Here, 11 crystals with the rock-salt structure are candidates. One of them should have a lattice parameter a of 4.267 Å, within 0.090 Å. The candidates are calculated one by one with PBEsol+D3(BJ), using the unnamed plane-wave code. The candidates are listed below, with their known mean atomic mass.

| candidate | mean atomic mass (u) |
|---|---|
| LaTe | 133.3 |
| FeO | 35.9 |
| YSb | 105.3 |
| LiF | 13.0 |
| KBr | 59.5 |
| LaS | 85.5 |
| TaC | 96.5 |
| LaSb | 130.3 |
| ScS | 38.5 |
| LaBi | 173.9 |
| LaSe | 108.9 |

Earlier results are available for crystals with the rock-salt structure. They show that those with a higher mean atomic mass mostly have a larger lattice parameter a, and the candidates are chosen accordingly.

A first calculation is made for TaC. It gives 4.409 Å. This is too high. So a crystal with a lower mean atomic mass is taken next: LaS, with 85.5 u. It gives 5.743 Å. Against the rule of thumb, LaS led away from the target. Clearly, the mean atomic mass does not decide everything. Further candidates are tried. As the result is too high, the search moves to a lower mean atomic mass and takes FeO (35.9 u), which comes out at 4.226 Å. The target of 4.267 Å is met by this crystal. The search stops here.